**Finding the strain along [1-100] under uniaxial stress at which ScGaInN3 (P3m1) reaches a target minimum direct gap**

To find the strain along [1-100] under uniaxial stress that gives ScGaInN3 (P3m1) a minimum direct gap of 0.999 eV (within 0.005 eV), I ran a series of revPBE calculations in PySCF. Before these calculations, the structures had been relaxed with a different method, PBE. Runs can be set up at 0, +0.75, +1.5 and +2.25 %, but not at any setting other than these.

Starting at +2.25 %, the calculation gives 0.891 eV. The first run used a setting at one end of the range, and its value came out too low. That leaves only the settings on one side, so the next run uses +1.5 %. It gives 0.928 eV. Fitting a straight line to the last two runs gives roughly +0.06 %. Taking the nearest available setting, 0 %, the result is 1.000 eV. That counts as a match for the target, and the search is finished after three runs.